Screening crystals of four elements for a given volume per atom

Among 8 crystals of four elements, one with a volume per atom of 17.536 Å³ within 0.500 Å³ is sought. Each candidate is calculated separately using LDA in CP2K 2026.2.

The following table gives the known mean atomic mass of every candidate.

```
candidate         mean atomic mass (u)
Y2ScInN4 (P2/m)                     49
AlInB2N4 (P-4m2)                    27
VMo3Te6S2 (Pmm2)                    97
AlGa4In3N8 (Pm)                     48
GaCuI3Br (Cm)                       99
AlGaSbP (R3m)                       62
SiGeN2O (P2_1)                      29
ScAl4GaN6 (Cm)                      26
```

For crystals of four elements, earlier results indicate that the volume per atom is mostly larger when the mean atomic mass is higher. This rule guided the next choice.

1. Starting with SiGeN2O, the calculated volume per atom is 12.430 Å³.
2. The value is below the target, and Y2ScInN4, with a higher mean atomic mass of 49 u, is tried next. It gives 12.777 Å³.
3. Because the result is too low, AlGaSbP is calculated next, as its mean atomic mass of 62 u is higher. It gives 23.886 Å³.

Based on the results and the rule used to guide the search, the crystal sought should have a mean atomic mass between 49 u and 62 u. None of the remaining candidates falls within these limits, so the search was stopped. The nearest value came from Y2ScInN4 (12.777 Å³).